The band gap of 13 crystals that contain gallium is calculated one candidate at a time, with HSE06 in VASP, until one comes within 0.1 eV of 1.8 eV. Before these calculations, the structures had been relaxed with r2SCAN.

For each candidate, the mean atomic mass is known in advance. The values are:

```
candidate    structure  mean atomic mass (u)
ScGaIn2O6           Cm                    44
GaCuSiO4          C2/m                    32
GaB2N3            P3m1                    22
Al2GaIn2N5         R3m                    42
Ga3Sb2As          Imm2                    88
Sc3Al2GaN6        Pmm2                    29
Al3GaSb3As        Amm2                    74
Al7GaP8             Pm                    32
ScGa2InSe6       P-3m1                    77
ScGa2InO6        P-3m1                    40
Al3GaRu2            C2                    59
Al2Ga2SbAs3         Pm                    67
ScAlGa2O6        P-6m2                    31
```

In selecting candidates, use was made of the observation that crystals that contain gallium with a higher mean atomic mass mostly have a smaller band gap, according to earlier results. The search begins with GaB2N3, which gives 3.6 eV. The value exceeds the target. The next candidate therefore has a higher mean atomic mass: Al2GaIn2N5, at 42 u, which gives 1.8 eV. This crystal is therefore the one sought.